Screening of crystals of space group C2 that contain oxygen for a target maximum zone-centre phonon frequency without LO shift

Which of 9 crystals of space group C2 that contain oxygen has a maximum zone-centre phonon frequency without LO shift of 655.0 cm⁻¹, within 10.0 cm⁻¹, is examined here with SevenNet-0 in SevenNet, the maximum zone-centre phonon frequency without LO shift being calculated for one candidate at a time. The following table lists the candidates together with their mean nearest-neighbour distance, taken from earlier calculations.

| candidate | mean nearest-neighbour distance (Å) |
|---|---|
| CdSi2SnO7 | 1.732 |
| MnZnSb2O7 | 1.957 |
| CdSi2PbO7 | 1.746 |
| HfSi2SnO8 | 1.685 |
| CdSi2GeO7 | 1.715 |
| LiScN2O7 | 1.477 |
| LaYTa2O8 | 1.988 |
| Si3SnO8 | 1.655 |
| K2GeSnO4 | 2.073 |

In earlier results for crystals of space group C2 that contain oxygen, crystals with a larger mean nearest-neighbour distance were mostly found to have a lower maximum zone-centre phonon frequency without LO shift, and this was taken into account in choosing the next candidate. A value of 1028.2 cm⁻¹ is found for the first candidate, CdSi2SnO7. The value is too high, and K2GeSnO4, having a larger mean nearest-neighbour distance of 2.073 Å, is therefore examined. It gives 653.0 cm⁻¹. The target of 655.0 cm⁻¹ is reached within the tolerance, and the search was completed after two runs with this crystal.